### The share of Te replaced by S at which ZnCd2Te3 (C2) reaches a target Young's modulus

At which share of Te replaced by S does the Young's modulus of ZnCd2Te3 (C2) come to 73.01 GPa, within 2.00 GPa? We determine this with Stillinger-Weber in LAMMPS 22 Jul 2025. Only the settings 0, 16.7, 50 and 83.3 % are open to calculation.

A first calculation at 16.7 % gives 58.59 GPa.

The value is too low. With only one run we cannot tell the direction, so we try 83.3 % as well and obtain 93.32 GPa.

Drawing a straight line through the last two results, we expect the target at about 44 %. The nearest setting, 50 %, yields 73.29 GPa.

With this value inside the tolerance, no further run is needed.